Share of Ba replaced by Ca as a control on the density of Ba2PdO3 (Immm)

At which share of Ba replaced by Ca does the density of Ba2PdO3 (Immm) reach 5.53 g/cm³, within 0.10 g/cm³? I answer this question with calculations using PBEsol in VASP 6.6.1. Calculations are available only at the following settings: 0, 25, 50, 75 and 100 %.

The run at 50 %, with which I began, gives 6.08 g/cm³. The result exceeds the target. To learn which way to proceed, I ran a second calculation at 25 %, with the result 6.57 g/cm³. The straight line through the previous two results meets the target near 78 %. I chose 75 % as the closest setting and obtained 5.56 g/cm³. This lies within the tolerance of the target, so I end the search here, after three runs.